Finding the pressure at which HfSnS4 (P-4m2) reaches a target lattice parameter c

The question is at which pressure the lattice parameter c of HfSnS4 (P-4m2) reaches 6.5033 Å, within 0.0200 Å. This can be answered with calculations using PBEsol in VASP. Runs can be set up at 0, 1.5, 3 and 6 GPa, but not at any setting other than these.

A first run at 1.5 GPa comes out at 6.6168 Å. Here it helps to recall that pressure usually shortens the lattice parameters. The value is currently too high, so the next run uses 3 GPa and gives 6.5594 Å. The result moved toward the target but did not reach it. A run further along, at 6 GPa, gives 6.4638 Å. Between the neighbouring settings 3 GPa and 6 GPa the result passes through 6.5033 Å, but neither run lands within tolerance, so no setting qualifies. The nearest is 6 GPa, giving 6.4638 Å. A linear estimate between the two places the target near 4.8 GPa.